Finding a crystal with a chosen Debye temperature among crystals that contain tungsten

We have 11 crystals that contain tungsten, and we want to find one with a Debye temperature of 333.0 K, within 10.0 K. The Debye temperature is calculated with MACE-MPA-0 in MACE, one candidate at a time. For each candidate, the mean atomic mass is already available. The table below lists it.

| candidate | mean atomic mass (u) |
|---|---|
| VCr2WN4 (P3m1) | 49 |
| Ta2W2CN (P2/m) | 126 |
| Al6WO12 (R-3) | 28 |
| ReW6Mo (P-4m2) | 173 |
| IrWO4 (I4_1md) | 73 |
| W2MoSi6 (C222) | 70 |
| TiNi2W (P4/mmm) | 87 |
| HfCr2WN4 (P3m1) | 65 |
| Hf2WMoO10 (Pm) | 57 |
| Co3Ni3PtW (P-4m2) | 91 |
| VW3Si4Ge4 (Imm2) | 84 |

Among crystals that contain tungsten, a higher mean atomic mass mostly goes together with a lower Debye temperature, as earlier results show. This gives us a useful hint for choosing the next candidate.

1. We begin the search with Co3Ni3PtW. The result is 430.4 K.
2. To bring the value down, a crystal with a higher mean atomic mass is needed. Ta2W2CN, with a mean atomic mass of 126 u, gives 340.0 K.

We can stop here: this crystal meets the target of 333.0 K.